The aim was to find which of 13 crystals of three elements has a mean nearest-neighbour distance of 2.66 Å to within 0.01 Å. Candidates were calculated one after another with LAMMPS 22 Jul 2025 at the Stillinger-Weber level.

For each candidate, the mean atomic mass is already known and is given in the table below.

| candidate | structure | mean atomic mass (u) |
|---|---|---|
| Zn3HgS4 | P-43m | 65.6 |
| Zn4Te3Se | Pmm2 | 90.4 |
| Hg4TeSe3 | Cm | 145.9 |
| Cd4Te3S | P-43m | 108.1 |
| Zn2CdSe3 | P3m1 | 80.0 |
| Hg4SeS3 | Cm | 122.2 |
| Hg5Te2S3 | R3m | 135.4 |
| Zn8TeSe7 | R3m | 75.2 |
| Zn3SeS2 | Cm | 56.5 |
| Cd4Se3S | P-4m2 | 89.8 |
| Zn3CdSe4 | Cm | 78.1 |
| Cd4Se3S | P-43m | 89.8 |
| Hg2TeSe | P-4m2 | 151.9 |

For crystals of three elements, earlier results indicate that the mean nearest-neighbour distance is mostly larger when the mean atomic mass is higher. This relation was applied in selecting the candidates.

The first candidate was Hg5Te2S3, for which a mean nearest-neighbour distance of 2.59 Å was obtained. A crystal with a higher mean atomic mass was required, since the result was too low. For Hg2TeSe, with 151.9 u, the calculation yielded 2.69 Å. Fitting a straight line to the last two results pointed to a mean atomic mass of about 147.0 u. Next was Hg4TeSe3, with 145.9 u, the nearest available. Result: 2.65 Å. Agreement within the tolerance was thereby obtained, and the search among the crystals was ended after three runs.